## A crystal with a target effective electron mass among crystals that contain tin

The target is an effective electron mass of 0.51 mₑ, within 0.01 mₑ, among 10 crystals that contain tin. Each candidate's effective electron mass is calculated in turn with mBEEF in VASP 6.6.1. Below is the band gap of each candidate, taken from earlier calculations.

<table>
<tr><th>candidate</th><th>structure</th><th>band gap (eV)</th></tr>
<tr><td>Cd2SiSnP4</td><td>I-4</td><td>1.68</td></tr>
<tr><td>GaAuSnS4</td><td>I-4</td><td>1.25</td></tr>
<tr><td>Li4SnO4</td><td>Cmcm</td><td>3.36</td></tr>
<tr><td>GaAgSnS4</td><td>I-4</td><td>1.85</td></tr>
<tr><td>NaGaSnS4</td><td>I-4</td><td>2.95</td></tr>
<tr><td>Sn4Se5S3</td><td>Cm</td><td>0.99</td></tr>
<tr><td>Si2Ge3SnN8</td><td>Pm</td><td>2.70</td></tr>
<tr><td>Sn4Se7S</td><td>R3m</td><td>0.94</td></tr>
<tr><td>LiGaSnS4</td><td>I-4</td><td>2.82</td></tr>
<tr><td>HfSnS4</td><td>I-4</td><td>1.95</td></tr>
</table>

In earlier results for crystals that contain tin, the effective electron mass was mostly larger where the band gap was larger. I took this as the guide for the search. I started with Sn4Se5S3. Its effective electron mass comes out as 0.40 mₑ. The result is below the target, so I took Cd2SiSnP4, with a larger band gap of 1.68 eV. It gives 0.14 mₑ. Against the rule of thumb, Cd2SiSnP4 moved the value away from the target. The band gap evidently does not decide alone. I continued from there. Since the value is too low, the next choice is Li4SnO4, whose band gap is larger at 3.36 eV. The result is 0.58 mₑ. A linear estimate through the last two results puts the band gap at about 3.09 eV. The nearest remaining crystal, NaGaSnS4 at 2.95 eV, gives 0.51 mₑ. That meets the target of 0.51 mₑ, and the search stops after four runs.